# Finding a given net spin moment per atom within crystals of space group C2/m that contain platinum

Target: a net spin moment per atom of 1.625 μB, within 0.040 μB. Candidates: 10 crystals of space group C2/m that contain platinum. Method: PBE in GPAW, one candidate per run.

For each candidate, the density of states near the Fermi level from earlier calculations is as follows:

| candidate | DOS within 0.2 eV of the Fermi level (states/eV per atom) |
|---|---|
| CoNi3Pt2 | 1.28 |
| Fe4NiPtIr2 | 1.05 |
| FeCuPt2O4 | 0.63 |
| MnNi2Pt | 1.15 |
| FeNi2Pt | 1.27 |
| CoPt | 0.98 |
| Fe4Co2NiPt | 0.87 |
| CoNi2Pt | 1.27 |
| Ni4Pt3 | 1.54 |
| FeCo2Pt3 | 1.07 |

Earlier results for crystals of space group C2/m that contain platinum show that a higher density of states near the Fermi level mostly goes with a smaller net spin moment per atom. This guides the choice. First calculated is CoNi2Pt: 0.872 μB. Too low, so the search moves to a lower density of states near the Fermi level and takes Fe4Co2NiPt (0.87 states/eV per atom), which yields 1.849 μB. A straight line through the last two results puts the target at a density of states near the Fermi level of about 0.96 states/eV per atom. Of the remaining candidates, CoPt comes nearest, at 0.98 states/eV per atom, and gives 1.143 μB. After three runs, the search stops without a result. The results and the search rule place the wanted density of states near the Fermi level between 0.87 states/eV per atom and 0.98 states/eV per atom. None of the untried candidates lies in this interval. The nearest value came from Fe4Co2NiPt: 1.849 μB.